Consider IrW (Pmma). Calculations with PBEsol in FLEUR MaX-R8.1 are used to find the thickness of a film with (001) faces at which its density of states near the Fermi level equals 0.843 states/eV per atom, to within 0.010 states/eV per atom. Before these calculations, the structures were relaxed with PBE, a different method. In this exercise the calculations can be carried out only at the settings 4.9, 9.7, 14.6 and 19.4 Å, so the answer must be chosen from among these values.

We begin at 4.9 Å and obtain 0.959 states/eV per atom. The value from the first run, made at an extreme setting, is too high. Because no setting lies further out on that side, the search must turn toward the others, and the next run, with 9.7 Å, gives 0.849 states/eV per atom. Since this is close enough to the target of 0.843 states/eV per atom, no further runs are needed.